# Screening crystals that contain antimony for a target density

Target: a density of 11.1 g/cm³, within 0.1 g/cm³, among 11 crystals that contain antimony. Candidates are calculated sequentially with SevenNet-l3i5 in SevenNet. The candidates, with their known values of mean atomic mass, are as follows.

```
candidate,structure,mean atomic mass (u)
Al2GaInSb2As2,Fmm2,79.0
ScSbO4,I-4,38.5
In4Sb2AsP,R3m,101.1
In4SbAsP2,Pmm2,89.7
Ga5InSb3As3,Cm,87.8
GaInSb2,C222,107.0
WSb2,I4/mcm,142.5
TiCrNi2Sb2,R3m,76.8
Li2Hg2Sn2Sb3As,Fmm2,109.3
K2AgSb,Cmcm,77.0
CuSbSe2,R3m,85.8
```

Earlier results for crystals that contain antimony show that those with a higher mean atomic mass mostly have a higher density, and this guides the choice of the next candidate. The first candidate is CuSbSe2, with a calculated density of 5.3 g/cm³. Too low. The next choice is WSb2, whose mean atomic mass of 142.5 u is higher, and it yields 11.1 g/cm³. The value is close enough to 11.1 g/cm³, so this is the crystal required.